Which of 12 crystals that contain caesium has a band gap of 3.196 eV, within 0.100 eV? The band gap is calculated for one candidate at a time with PBEsol in CP2K 2026.2. The geometries come from an earlier relaxation with r2SCAN. The table below gives the mean atomic mass of every candidate, which is known in advance.

```
candidate            mean atomic mass (u)
Cs3KP2O6F2 (Pmn2_1)                  45.3
Cs2TaNbO6 (Fm-3m)                    63.6
Cs2TeI6 (Fm-3m)                     128.3
Cs2LiBiCl6 (Fm-3m)                   69.4
Cs2PdI6 (I4/mmm)                    126.0
Cs2LiInCl6 (R-3m)                    60.0
Cs2O (Pnma)                          93.9
CsO (Immm)                           74.5
Cs2TeI4Cl2 (I4/mmm)                 108.0
CsFeS2 (Immm)                        63.2
Cs2O (Pnnm)                          93.9
Cs2SnBr3Cl3 (R-3m)                   81.2
```

In earlier results for crystals that contain caesium, mean atomic mass and band gap have mostly moved in opposite directions, a higher mean atomic mass going with a smaller band gap. This helps decide which candidate to try. The first candidate is Cs2SnBr3Cl3, with a band gap of 1.777 eV. The value falls short of the target. Next is Cs3KP2O6F2, which has a lower mean atomic mass (45.3 u), and it gives 4.576 eV. A linear estimate places the target at a mean atomic mass of about 63.0 u. The nearest candidate still available is CsFeS2, with 63.2 u, and its result is 0.761 eV. Joining the last two results with a straight line points to a mean atomic mass of roughly 51.8 u. Of those left, Cs2LiInCl6, at 60.0 u, is nearest. It gives 3.150 eV. This crystal is the one that was looked for, so the search ends after four runs.